The task is to find the strain along [001] under uniaxial stress at which the uniaxial stress of W3MoTe2Se6 (Pmm2) reaches 3.23 GPa, within 0.30 GPa. Each run is a PBE+D3(BJ) calculation in VASP. Only the settings -2, -1, +1 and +2 % are supported for runs.

At +1 %, the first run yields 1.63 GPa. The result is too low, and because more stretching needs more tensile stress, the search moves to +2 %. This run gives 3.17 GPa. This is within the tolerance of the target, and the search ends after two runs.